The task is to find, among 11 crystals of space group I-4m2 that contain germanium, one whose Debye temperature is 229 K within 10 K. Candidates are calculated one by one with PET-OMat-S, using UPET 0.3.1.

Already available for all candidates is the mean atomic mass, listed in the following table.

```
candidate    mean atomic mass (u)
Hf2SiGeO8                    48.8
Ge4Sn                        81.8
Si6GeC7                      23.2
Si2Ge3Sn                     65.5
SiGe9                        68.2
CoNi2Si3Ge3                  53.2
HfGeO4                       52.5
CaCoNiGe2                    60.6
Si7Ge3                       41.4
Si4Ge2SnC3                   41.2
PdPtGe                      124.7
```

In the search that follows, one guide is the trend seen earlier for crystals of space group I-4m2 that contain germanium: where the mean atomic mass is higher, the Debye temperature is mostly lower.

A first calculation, for Si6GeC7, yields a Debye temperature of 1038 K.

Since the value exceeds the target, the search moves to PdPtGe, whose mean atomic mass of 124.7 u is higher. Its result is 234 K.

With this result inside the tolerance, the search among the crystals stops here.